Out of 8 crystals of space group R-3c that contain sodium, the aim was to find one with a density of 1.00 g/cm³, allowing 0.09 g/cm³. Candidates were calculated one after another with PBE in the unnamed code.

Before any runs were made, the mean atomic mass of every candidate was available, and the table listed it.

```
candidate	mean atomic mass (u)
Na3Cl2	28
Na3I2	65
Na3Sb2	62
Na2H3	10
Na	23
NaAsTe3	96
NaSnS3	48
Na3SF	24
```

Among crystals of space group R-3c that contain sodium, earlier results showed that the density was mostly higher where the mean atomic mass was higher. The search followed this trend. For the first candidate, Na3Cl2, the calculation gave 1.57 g/cm³. The last value exceeded the target, so Na, with its lower mean atomic mass of 23 u, was calculated next, giving 1.02 g/cm³. The value was close enough to 1.00 g/cm³, and the search stopped with this crystal.